**Adjustment of strain along [111] under uniaxial stress to reach a chosen mean nearest-neighbour distance for GaAs (zinc blende)**

The question addressed here is at which strain along [111] under uniaxial stress the mean nearest-neighbour distance of GaAs (zinc blende) equals 2.4885 Å to within 0.0009 Å. Calculations with vdW-DF-cx in SIESTA are used to answer it. The available runs are restricted to the settings -1, 0, +1 and +2 %.

A first calculation at 0 % gives 2.4846 Å. The last value was too low. Because stretching a crystal usually moves its atoms apart, the search continued at +1 %, where the value is 2.4865 Å. A linear estimate from the last two runs places the target near +2.1 %. The closest setting available, +2 %, yields 2.4888 Å. With this result the target of 2.4885 Å is met within the tolerance, and the search ends.